Locating a wanted maximum zone-centre phonon frequency without LO shift among elemental crystals

The task is to find, among 15 elemental crystals, a crystal whose maximum zone-centre phonon frequency without LO shift lies within 10.0 cm⁻¹ of 342.1 cm⁻¹. Candidates are calculated one after the other with LDA in SIESTA. For each candidate, the volume per atom is already known from earlier calculations and is given below.

```
candidate  structure  volume per atom (Å³)
V                hcp                  13.0
Rh               hcp                  13.4
Co               hcp                  10.0
Ge              Ia-3                  20.9
Au               hcp                  16.6
Zr               hcp                  21.9
Pt               hcp                  14.8
C            diamond                   5.6
Nb               hcp                  17.7
Pd               hcp                  14.2
Sn          I4_1/amd                  26.7
Sc               hcp                  22.5
Si          P6_3/mmc                  20.0
Si              Ia-3                  17.9
Ru               hcp                  13.2
```

Since earlier results for elemental crystals show that those with a larger volume per atom mostly have a lower maximum zone-centre phonon frequency without LO shift, the volume per atom of each candidate offered a guide to where its maximum zone-centre phonon frequency without LO shift would lie. Pt is calculated first. Its maximum zone-centre phonon frequency without LO shift is 193.3 cm⁻¹. The result is too low. Turning to a smaller volume per atom, the next candidate is V (13.0 Å³), which gives 344.6 cm⁻¹. This crystal is the one that was looked for, and the search ends after two runs.